# Searching crystals that contain phosphorus for a target mean nearest-neighbour distance

The aim is to identify one of 12 crystals that contain phosphorus with a mean nearest-neighbour distance of 2.073 Å, accurate to 0.020 Å, and rSCAN calculations in GPAW are carried out candidate by candidate. The table below gives the mean atomic mass of each candidate, which is known beforehand.

```json
[
  {"candidate": "Al2Ga2AsP3", "structure": "Pm", "mean atomic mass (u)": 45.2},
  {"candidate": "GaIn3SbP3", "structure": "Pm", "mean atomic mass (u)": 78.6},
  {"candidate": "B2SbP", "structure": "P-4m2", "mean atomic mass (u)": 43.6},
  {"candidate": "GaAlP2", "structure": "P-4m2", "mean atomic mass (u)": 39.7},
  {"candidate": "Al3GaP4", "structure": "P-43m", "mean atomic mass (u)": 34.3},
  {"candidate": "MoP", "structure": "WC type", "mean atomic mass (u)": 63.5},
  {"candidate": "AlP", "structure": "P6_3/mmc", "mean atomic mass (u)": 29.0},
  {"candidate": "GaBPN", "structure": "P3m1", "mean atomic mass (u)": 31.4},
  {"candidate": "WP", "structure": "WC type", "mean atomic mass (u)": 107.4},
  {"candidate": "HfRhP", "structure": "half-Heusler", "mean atomic mass (u)": 104.1},
  {"candidate": "GaBP2", "structure": "R3m", "mean atomic mass (u)": 35.6},
  {"candidate": "GaIn2AsP2", "structure": "P3m1", "mean atomic mass (u)": 72.7}
]
```

Earlier results for crystals that contain phosphorus show that those with a higher mean atomic mass mostly have a larger mean nearest-neighbour distance, and this trend guided the choice of candidates. The first calculation, for HfRhP, returns 2.571 Å. Too high a result leads next to B2SbP, whose mean atomic mass of 43.6 u is lower, and the calculation gives 2.072 Å. As this result meets the target within the tolerance, this crystal is the one being looked for, and the search was complete after two runs.